The goal is the shear strain between [001] and [010] that brings the minimum direct gap of YScInN3 (Cm) to 1.25 eV, within 0.01 eV. We calculate with PBEsol in VASP. Runs exist only at the following settings: 0, +1.5, +3 and +4.5 %.

At +4.5 %, the first calculation yields 1.19 eV. A value that is too low at the outermost setting leaves only one direction open. The search therefore tries +3 % next and obtains 1.22 eV. From a linear estimate through the last two points, the target lies near +1.5 %. We take +1.5 %, the nearest setting, and get 1.25 eV. The target, 1.25 eV, is reached within the tolerance, and the search stops.